Finding the pressure that sets the lattice parameter b of HfNb7C2N6 (Pmm2)

Goal: find the pressure that gives HfNb7C2N6 (Pmm2) a lattice parameter b of 4.420 Å, to within 0.003 Å. Each run is a revTPSS calculation in VASP. The search is limited to 0, 5, 10 and 15 GPa. Runs at other settings are not possible.

At 0 GPa, the first run gives 4.443 Å. The value so far is too high. Since pressure usually shortens the lattice parameters, the next setting is 5 GPa. It gives 4.420 Å. The value is close enough. The search ends after two runs.